This entry documents a search for the biaxial strain in the (110) plane at which AlP (zinc blende) attains a volume per atom of 21.7 Å³ (tolerance 0.1 Å³), using PBE in GPAW. The search is restricted to the computed settings, namely -1.2, 0, +1.2 and +2.4 %.

A first calculation at 0 % gives 20.9 Å³. As stretching a crystal usually gives it more volume, and the value obtained so far was too low, the search continued with +1.2 %. The result was 21.3 Å³. A straight line through the last two runs reaches the target at about +2.4 %. The nearest available setting is +2.4 %, which gives 21.7 Å³. This value lies within the tolerance of the target, and the search stops after three runs.